Question: at which pressure does the mean nearest-neighbour distance of Ti2AlAuO6 (P4/mmm) reach 2.000 Å, within 0.002 Å? Answered with HSE06 calculations in the unnamed code. Runs are limited to 0, 3, 6, 9 and 12 GPa.

Initial setting 3 GPa gives 2.007 Å. The value so far is too high. Since pressure usually brings the atoms closer together, the next setting is 9 GPa, which gives 1.992 Å.

A straight line through the last two runs reaches the target at about 5.8 GPa. Nearest available setting: 6 GPa, giving 1.999 Å. This meets the target within the tolerance, and no further runs are needed.